# Finding a crystal with a wanted density among crystals of three elements

In this example, the question is which of 10 crystals of three elements has a density of 6.5 g/cm³, within 0.2 g/cm³. We calculate the density for one candidate at a time, using PET-OMat-S in UPET. To guide the choice, the table below gives the known mean atomic mass for every candidate.

| candidate | mean atomic mass (u) |
|---|---|
| Ga3SbAs2 (P3m1) | 80.1 |
| MnInNi2 (Heusler) | 71.8 |
| Co5Ni2Cu (P3m1) | 59.4 |
| ZrHf2V (Imm2) | 124.8 |
| ZnCd2S3 (Cmc2_1) | 64.4 |
| Li4RhH4 (I4/m) | 15.0 |
| Mg2Zn3O5 (R3m) | 32.5 |
| Cd2AgAu (Heusler) | 132.4 |
| Ge2Pb3S5 (R-3m) | 92.7 |
| Co2NiS4 (C2/m) | 43.5 |

For crystals of three elements, earlier results show a common pattern: when the mean atomic mass is higher, the density is mostly higher as well. Let's use that to pick candidates.

First on the list is ZrHf2V, which gives a density of 10.1 g/cm³. That is too high, so next is a crystal with a lower mean atomic mass: Ga3SbAs2, at 80.1 u. It gives 5.1 g/cm³. Next, we draw a straight line through the last two results. It meets the target near a mean atomic mass of 92.6 u, so we take Ge2Pb3S5, the closest remaining candidate at 92.7 u, and get 6.4 g/cm³. Here we have found the crystal we wanted, after three runs.